Using MACE 0.3.16 with MACE-MPA-0, we looked for the strain along [001] under uniaxial stress at which Zn3P2O8 (C2/c) attains a volume per atom of 13.64 Å³, accepting results within 0.02 Å³. Runs are available at -2.4, -1.2, 0, +1.2 and +2.4 % and at no other settings.

Our first calculation was done at 0 %. It yields 13.81 Å³.

The value so far is too high. Since stretching a crystal usually gives it more volume, the next run moved to -2.4 %, which gave 13.63 Å³.

That result lies within the tolerance, and no further runs were needed. The search took two runs in total.

An interpolation between the runs places a value of exactly 13.64 Å³ at roughly -2.27 %.